The search determines the biaxial strain in the (100) plane at which the density of Fe4Ni (C2/m) reaches 7.97 g/cm³ to within 0.02 g/cm³, using PBE calculations in the unnamed plane-wave code. The computed data cover only the settings -1.5, 0, +1.5 and +3 %.

Run one, at 0 %, gives 8.08 g/cm³. The value so far is too high. Since stretching a crystal usually lowers its density, the next run uses +3 %, which gives 7.91 g/cm³. A linear estimate places the target at about +1.9 %. The run at the nearest setting, +1.5 %, yields 7.96 g/cm³. The result matches the target of 7.97 g/cm³ within the tolerance, so the search ends after three runs.